Which of 11 films that contain cadmium has a surface energy of 0.623 J/m², within 0.020 J/m²? The surface energy is calculated for one candidate at a time with PBE in the unnamed plane-wave code. The following values of mean nearest-neighbour distance come from earlier calculations on the candidates.

```
candidate          crystal structure    film  mean nearest-neighbour distance (Å)
CdS(11-20)                  wurtzite   6.3 Å                                 2.50
Cd3Hg2SeS4(11-20)                R3m   8.5 Å                                 2.52
ZnCd2Se2S(100)                 I-4m2   8.4 Å                                 2.48
Cd5Te4Se(010)                    R3m   9.3 Å                                 2.76
ZnCd4Te5(100)                   Imm2   9.2 Å                                 2.75
Cd4SeS3(11-20)                  P3m1   8.5 Å                                 2.52
CdHgSeS(11-20)                  P3m1   6.5 Å                                 2.55
HgCdSe2(110)                  Pmn2_1  11.4 Å                                 2.63
Mg2CdO3(10-10)                 P-3m1   8.1 Å                                 2.01
V2Cd2O7(110)                    C2/m  11.1 Å                                 1.81
CdHgS2(11-20)                   P3m1   6.3 Å                                 2.49
```

A guide for the search comes from earlier results for films that contain cadmium. Within this group, a larger mean nearest-neighbour distance mostly goes with a lower surface energy.

The first run is for Mg2CdO3(10-10) and gives 2.125 J/m². The result lies above the target, which points to a larger mean nearest-neighbour distance. The next candidate is Cd5Te4Se(010), with 2.76 Å, and it gives 0.190 J/m². The value is too low. We move to a smaller mean nearest-neighbour distance and take Cd3Hg2SeS4(11-20) (2.52 Å), which gives 0.241 J/m². Because the last result falls short of the target, ZnCd2Se2S(100) is taken next for its smaller mean nearest-neighbour distance of 2.48 Å. Its result is 0.295 J/m². The search is concluded at this step. Given the rule that guided it and the values obtained, the mean nearest-neighbour distance sought lies between 2.01 Å and 2.48 Å. Among the candidates that have not been tried, there is none in this range. For comparison, the closest result was that of ZnCd2Se2S(100), at 0.295 J/m², after four runs in total.